The aim is to find, among 12 crystals with the hcp structure, one with a bulk modulus of 93.65 GPa, within 10.00 GPa. Candidates are calculated one by one with PET-OMat-S in UPET.

Below is the mean nearest-neighbour distance for each candidate, as found in earlier calculations.

| candidate | mean nearest-neighbour distance (Å) |
|---|---|
| Y | 3.537 |
| Gd | 3.558 |
| Ti | 2.879 |
| Tl | 3.484 |
| Zr | 3.182 |
| Cu | 2.551 |
| Mg | 3.169 |
| Ni | 2.476 |
| Ru | 2.659 |
| Ag | 2.931 |
| Ir | 2.732 |
| Pt | 2.793 |

In earlier results for crystals with the hcp structure, mean nearest-neighbour distance and bulk modulus mostly move in opposite directions. A candidate with a larger mean nearest-neighbour distance is therefore expected to have a lower bulk modulus.

Tl comes first. Its bulk modulus is 28.04 GPa.

The last result is too low. A smaller mean nearest-neighbour distance points to Zr (3.182 Å), which gives 88.87 GPa.

A match. Search finished after two runs.